Which of these 15 crystals that contain sulfur has a maximum zone-centre phonon frequency without LO shift of 273 cm⁻¹, within 10 cm⁻¹? We find out by running PBEsol in SIESTA on one candidate at a time.

Earlier calculations already give the volume per atom of each candidate, so we list them here.

| candidate | structure | volume per atom (Å³) |
|---|---|---|
| Hg4TeS3 | P3m1 | 27.8 |
| CoNiS3 | R-3 | 14.0 |
| Mg3CdTeS3 | P3m1 | 25.9 |
| Pb4SeS3 | Pm-3m | 27.0 |
| ZnAg2SnS4 | I-42m | 22.4 |
| Cd2SeS | P4/mmm | 21.1 |
| TiS | WC type | 14.4 |
| Bi2SCl2O | P-4m2 | 21.6 |
| Sn3Se2S | Immm | 26.1 |
| MgS | rock salt | 17.7 |
| SrCuSO | Pmmm | 17.7 |
| AlAuS2 | I-42d | 20.7 |
| Zn2TeS | P3m1 | 24.0 |
| YTlS2 | R-3m | 25.2 |
| GeSnS2 | Cm | 21.7 |

Here the volume per atom helps us. For crystals that contain sulfur, earlier results show that a larger volume per atom mostly means a lower maximum zone-centre phonon frequency without LO shift, so we pick candidates accordingly.

We start with Pb4SeS3, and its maximum zone-centre phonon frequency without LO shift comes out at 121 cm⁻¹.

That lands too low. We choose AlAuS2, which has a smaller volume per atom of 20.7 Å³, and get 448 cm⁻¹.

A straight line through the last two results puts the target at a volume per atom of about 24.1 Å³. Of the crystals left, Zn2TeS comes nearest, at 24.0 Å³, and gives 309 cm⁻¹.

We take a linear estimate through the last two results: a volume per atom of about 24.9 Å³. The best match left is YTlS2, at 25.2 Å³, which gives 269 cm⁻¹.

This crystal fits 273 cm⁻¹, and the search ends here after four runs.